**Finding a crystal with a chosen maximum zone-centre phonon frequency without LO shift among crystals that contain sulfur**

Our task is to find, among 10 crystals that contain sulfur, a crystal whose maximum zone-centre phonon frequency without LO shift is 311 cm⁻¹, within 9 cm⁻¹. We use MACE-MPA-0+D3(BJ) in MACE 0.3.16 and calculate one candidate after another. The table below lists the mean atomic mass of each candidate, which we already know.

```
candidate           mean atomic mass (u)
Al3GaS6 (R3)                       34.30
Zn3BeCd4S8 (Pm)                    56.95
AuSO3 (P2_1/m)                     55.41
ZrHf2SnS8 (I-42m)                  68.62
Bi2Sb2Te3S3 (C2/m)                114.05
GaInSeS (P3m1)                     73.89
Ga4TeSeS2 (P3m1)                   68.70
ScBiS2O (P4/nmm)                   66.81
W2TeSe2S (Cm)                     114.21
InS (P6_3/mmc)                     73.44
```

For crystals that contain sulfur, a higher mean atomic mass mostly goes with a lower maximum zone-centre phonon frequency without LO shift, as earlier results show. That helps us decide which candidate to try.

For Bi2Sb2Te3S3, the first one we try, the maximum zone-centre phonon frequency without LO shift is 241 cm⁻¹. That is too low, so next we try a crystal with a lower mean atomic mass: GaInSeS, whose mean atomic mass is 73.89 u. It gives 301 cm⁻¹. Following a straight line through the two latest results, we want a mean atomic mass near 67.20 u. ScBiS2O, with 66.81 u, is the closest one left. It gives 535 cm⁻¹. The linear estimate from the last two results is a mean atomic mass of about 73.59 u. Among those left, InS is nearest at 73.44 u, and its result is 303 cm⁻¹. This crystal matches the target of 311 cm⁻¹, so we are done after four runs.